Choosing the pressure that gives HCl (I4mm) a wanted lattice parameter a

We look for the pressure at which HCl (I4mm) has a lattice parameter a of 3.5508 Å. A deviation of up to 0.0200 Å is accepted. The calculations use PET-MAD-S 1.6+D3(BJ) in UPET. The available settings are limited to 0, 1, 2, 3 and 4 GPa.

At 0 GPa, the first run gives 3.8041 Å.
At this point the value is too high. The relevant fact is that pressure usually shortens the lattice parameters. This points to 1 GPa as the next setting. The run gives 3.6769 Å.
The last two runs define a straight line. That line meets the target at about 2.0 GPa. The next run is at the nearest available setting, 2 GPa, and gives 3.5976 Å.
Drawing a straight line through the last two results gives about 2.6 GPa for the target. The nearest setting available is 3 GPa. It yields 3.5384 Å.
This is within the tolerance of the target. The search stops here.